This part of the data set records a search for the biaxial strain in the (001) plane that brings the band gap of GeO2 (rutile) to 0.53 eV, to within 0.01 eV, using calculations with RPBE in SIESTA. Calculations in this data set can be run only at -3, -2, -1 and 0 %, and no intermediate settings are available.

The initial run is made at 0 % and gives 0.48 eV.
The search began at one end of the settings, where the result turned out too low. Only one direction was left open after that, and the following run, at −1 %, gave 0.54 eV.
With this the search was complete, since the result is within the tolerance.
The interpolated setting for exactly 0.53 eV lies at about −0.83 %.